**Screening films that contain silicon by ionisation energy**

The question is which of 12 films that contain silicon has an ionisation energy of 9.7 eV, within 0.2 eV. I calculated the ionisation energy one candidate at a time with PBE0@PBE in GPAW 26.7.0. I took the crystal structures from an earlier relaxation with r2SCAN and did not relax them again.

I collected the band gap of the candidates from earlier calculations in this table:

```
candidate       crystal structure              film  band gap (eV)
HfSiC2(11-20)                 R3m             6.6 Å          2.268
SnSiO4(100)               P-42_1m             4.5 Å          5.298
Al2Si2O7(001)                C2/c            13.2 Å          7.187
Si2Sn(100)                  I-4m2   8.2 Å, H-capped          2.107
SiO2(100)                P4_12_12             7.6 Å          8.285
SiGeO4(001)               P-42_1m            11.2 Å          3.712
ZrSiO4(110)              I4_1/amd             7.0 Å          6.955
Si5Ge(100)                   Imm2   7.8 Å, H-capped          2.552
LiSi2N3(110)               Cmc2_1             4.6 Å          5.258
SiGe(100)                    Ama2   5.9 Å, H-capped          2.757
Si2Ge3Sn(010)                Imm2  18.2 Å, H-capped          1.755
ZnSi2SnO6(001)               C2/c             5.1 Å          5.972
```

Among films that contain silicon, a larger band gap has mostly gone with a higher ionisation energy in earlier results. I relied on that when picking candidates.

I began with ZrSiO4(110). Its ionisation energy comes out at 9.4 eV.

That is too low. The next candidate has a larger band gap. It is Al2Si2O7(001), at 7.187 eV, and it gives 8.3 eV.

That result for Al2Si2O7(001) goes against the trend, so the band gap alone doesn't decide it. I continued from this point. To bring the value up, SiO2(100) is chosen for its larger band gap (8.285 eV). Result: 9.6 eV.

That matches 9.7 eV, so this is the crystal I was after, found in three runs.